### Searching crystals that contain nitrogen for a target volume per atom

The aim is to find, among 9 crystals that contain nitrogen, a crystal whose volume per atom comes to 9.706 Å³ within 0.300 Å³. The volume per atom of one candidate at a time is calculated with LAK in VASP 6.6.1. Before any calculation of the target property, the mean atomic mass of every candidate was already available, as listed below.

| candidate | mean atomic mass (u) |
|---|---|
| ScAl2N3 (Immm) | 23 |
| Y2ScInN4 (I-4m2) | 49 |
| NbMo2N3 (P-6) | 54 |
| Sr2TiBr2N2 (I4/mmm) | 59 |
| Si3N4 (I-43d) | 20 |
| BSi2N (Pmm2) | 20 |
| NbVN2 (Pmm2) | 43 |
| Zr2Hf2CN3 (R-3m) | 74 |
| Al3SbN2 (P3m1) | 38 |

Since earlier results for crystals that contain nitrogen show that those with a higher mean atomic mass mostly also have a larger volume per atom, the mean atomic mass served as a guide in choosing the next candidate.

For Sr2TiBr2N2, the first crystal tried, the result is 20.636 Å³.

The result is too high. A crystal with a lower mean atomic mass is chosen next, namely Si3N4, with 20 u, and the calculation gives 9.601 Å³.

With this the search ended, since this crystal meets the target of 9.706 Å³, after two runs in total.